We look for the biaxial strain in the (0001) plane that brings the band gap of WSe2 (P6_3/mmc) to 0.877 eV, allowing a deviation of 0.020 eV. The runs are r2SCAN+rVV10 calculations carried out in VASP. Calculations are available only at 0, +1.2, +2.4 and +3.6 %, so the answer has to be chosen from among these settings.

The search opens with a run at 0 %, which gives 1.119 eV. We started at one end of the available settings, and the value there is too high. Only the settings on the opposite side can help, so the next run uses +1.2 % and yields 1.088 eV. Since the last step helped without reaching the target, we continue in the same direction to +2.4 %. The result is 0.881 eV. That is the answer: +2.4 %, with a value of 0.881 eV, meets the target of 0.877 eV, found after three runs.